Goal: find the biaxial strain in the (001) plane at which Ba2HfPbO6 (P4/mmm) has a band gap of 0.803 eV, within 0.003 eV. We use SCAN calculations in VASP 6.6.1. Structure relaxation was done with PBEsol prior to the calculations listed here. Values are available at -0.75, 0, +0.75 and +1.5 %. Other settings have no entries.

The search begins at 0 %, with a result of 0.794 eV. This is too low. One run does not show which way to go, so a second run is made at −0.75 %. It gives 0.802 eV. That is within the tolerance. In total the search took two runs.